The in-plane stress of In6As5P (P3m1) as a function of biaxial strain in the (0001) plane

I looked for the biaxial strain in the (0001) plane at which In6As5P (P3m1) has an in-plane stress of -2.597 GPa, allowing 0.300 GPa either way, and used r2SCAN in the unnamed plane-wave code for every run. The settings are limited to -2.4, -1.2, +1.2 and +2.4 %, so any run has to use one of them.

The first run, at -2.4 %, gave -3.266 GPa. The value so far is too low. Since more stretching needs more tensile stress, I moved to -1.2 %, which gave -1.569 GPa. No setting met the tolerance. The target of -2.597 GPa lies between the results for -2.4 % and -1.2 %, which are neighbouring settings, but neither result is close enough. The closer of the two is -2.4 %, at -3.266 GPa. A straight line between the two results reaches the target at about -1.9 %.